Below, 13 crystals of space group Amm2 that contain arsenic are examined one at a time until one has a bulk modulus within 4.0 GPa of 34.5 GPa. Each bulk modulus is calculated with PET-OMat-S in UPET. Earlier calculations provide the formation energy for all candidates. They are collected here.

| candidate | formation energy (eV/atom) |
|---|---|
| Ga3InSbAs3 | −0.203 |
| HfTiOs2As2 | −0.514 |
| B8SbAsP6 | −0.221 |
| AlGa3SbAsP2 | −0.339 |
| Ga4SbAs2P | −0.264 |
| In4SbAs2P | −0.174 |
| Ga4SbAs3 | −0.260 |
| In4SbAs3 | −0.189 |
| In4SbAsP2 | −0.167 |
| GaIn3BiAs3 | −0.111 |
| Mg6SnAs | −0.110 |
| AlIn3BiAs3 | −0.141 |
| Ga4In4SbAs7 | −0.236 |

Earlier results for crystals of space group Amm2 that contain arsenic show that those with a higher formation energy mostly have a lower bulk modulus. This guides the choice of the next candidate. First we calculate GaIn3BiAs3, which gives 42.4 GPa. The result lies above the target, so the search moves to a higher formation energy. Mg6SnAs, at −0.110 eV/atom, gives 37.3 GPa. This crystal is the one the search was for. It took two runs to find it.